We determine the biaxial strain in the (0001) plane at which Zr2SnC (P6_3/mmc) attains a mean nearest-neighbour distance of 2.524 Å to within 0.001 Å, using SevenNet-0 in SevenNet 0.13.0. Runs can be carried out only at -1.5, -0.75, 0, +0.75 and +1.5 %, with no intermediate settings.

We start at 0 % and obtain 2.520 Å. The value obtained so far is too low. It is known that stretching a crystal usually moves its atoms apart, so the search moves to +1.5 % and obtains 2.528 Å. A straight line through the last two runs reaches the target at about +0.75 %. The nearest available setting, +0.75 %, gives 2.524 Å. The search is complete after three runs, since this value matches the target within the tolerance.

All runs described above are listed below in the order performed.

| strain (%) | mean nearest-neighbour distance (Å) |
|---|---|
| 0 | 2.520 |
| 1.5 | 2.528 |
| 0.75 | 2.524 |